Among 8 sheets that contain tungsten, a crystal is sought whose electron affinity is 3.73 eV, within 0.02 eV. Each candidate is calculated in turn with PBE+D3(BJ), using VASP.

For each candidate, previous calculations provide the mean nearest-neighbour distance, as shown below.

| candidate | form | mean nearest-neighbour distance (Å) |
|---|---|---|
| W2MoSe2S4 | single layer | 2.433 |
| WSe2 | single layer | 2.539 |
| Au2WS4 | 3 layers | 2.328 |
| WMoS4 | 3 layers | 2.403 |
| WMoTe4 | 2 layers | 2.740 |
| WMoSe2S2 | 2 layers | 2.446 |
| Cu2WSe2S2 | 2 layers | 2.296 |
| TaWS4 | single layer | 2.427 |

The choice is guided by earlier results for sheets that contain tungsten: in these, a larger mean nearest-neighbour distance mostly accompanies a smaller electron affinity.

1. The first candidate is TaWS4, whose electron affinity comes out as 5.60 eV.
2. The value lies above the target. The next candidate has a larger mean nearest-neighbour distance: WMoTe4, at 2.740 Å, which gives 3.73 eV.

This crystal is the one sought, and the search ends here.